The aim is to find the thickness of a film with (100) faces at which SiO2 (rutile) has an electron affinity of 3.730 eV, within 0.010 eV. Method: r2SCAN+D3(BJ) in VASP 6.6.1. The structures used here are PBE relaxations. The search is limited to 6.4, 8.5, 10.6 and 12.7 Å, as runs at other settings are not possible.

First run: 8.5 Å, result 3.781 eV. Too high. One point gives no direction, so the next run is at 10.6 Å, with 3.725 eV. The result lies within the tolerance, so no further run is needed.